I wanted to find the biaxial strain in the (0001) plane at which MgGaInO4 (R3m) has a density of 5.267 g/cm³, give or take 0.009 g/cm³, and used optB88-vdW in CP2K 2026.2 to get there. My runs are limited to -1.6, -0.8, 0, +0.8 and +1.6 %, with nothing in between.

First I tried 0 %. That gives 5.310 g/cm³. The result so far is too high, and stretching a crystal usually lowers its density. That points to +1.6 %, and the run there gave 5.217 g/cm³. From a linear estimate on the last two runs, the target should be at about +0.74 %. I went with +0.8 %, the nearest option, and it gives 5.263 g/cm³. That is within the tolerance, so I stopped there.